# Screening crystals that contain tantalum for a given mean nearest-neighbour distance

Which of 14 crystals that contain tantalum has a mean nearest-neighbour distance of 1.972 Å, within 0.030 Å? The mean nearest-neighbour distance is calculated with SevenNet-l3i5 in SevenNet 0.13.0, one candidate at a time. Each candidate comes with a known mean atomic mass:

```
candidate   structure  mean atomic mass (u)
TaPb2BiS6        C2/m                  99.7
TaNb3O10           Cm                  44.3
TiTaVC3          Imm2                  52.6
TiTaAl5Co      P4/mmm                  52.8
TaNbN2           Pmmn                  75.5
Ta2VSi6          C222                  64.6
TaIr2MoSi2     Pmc2_1                 119.6
Ba2TaCoO6      P4/mmm                  61.1
NaTaO3           Amm2                  50.4
TaAgO3           R-3c                  67.4
TaNbW2Mo2        Aem2                 138.9
TiTa3C4          Cmmm                  79.8
Y2TaPO8            Cm                  43.1
ScTaRu2       Heusler                 107.0
```

The choice rests on earlier results for crystals that contain tantalum, in which a higher mean atomic mass mostly comes with a larger mean nearest-neighbour distance.

The search starts with TaNbN2, which gives 2.170 Å. The result is too high. Next is TiTaAl5Co, whose mean atomic mass is lower at 52.8 u, and it gives 2.709 Å. The result for TiTaAl5Co moved away from the target, against the rule of thumb, so mean atomic mass is not all that counts. The search goes on. Since the value is too high, Y2TaPO8 follows, with its lower mean atomic mass of 43.1 u. The result is 1.887 Å. Linear estimate from the last two results: a mean atomic mass of about 44.1 u. The closest remaining candidate is TaNb3O10, at 44.3 u, giving 1.953 Å. The answer is TaNb3O10, with 1.953 Å, after four runs.